### Search over shear strain between [110] and [001] for a chosen minimum optical phonon frequency of FeNi (P4/mmm)

At which shear strain between [110] and [001] does the minimum optical phonon frequency of FeNi (P4/mmm) come to 291.5 cm⁻¹, within 4.0 cm⁻¹? The search answers this with EAM calculations in LAMMPS 22 Jul 2025. Calculations are available only at 0, +1.8, +3.6 and +5.4 %.

The search starts at 0 %. The result is 376.4 cm⁻¹. The first run used an extreme setting. Its value was too high. Only settings on one side remain. The next run uses +3.6 %. It gives 332.2 cm⁻¹. The last two runs define a straight line. It meets the target at about +6.9 %. The next run is at +5.4 %, the nearest available setting, and gives 289.2 cm⁻¹. The target of 291.5 cm⁻¹ is reached within the tolerance. The search ends after three runs.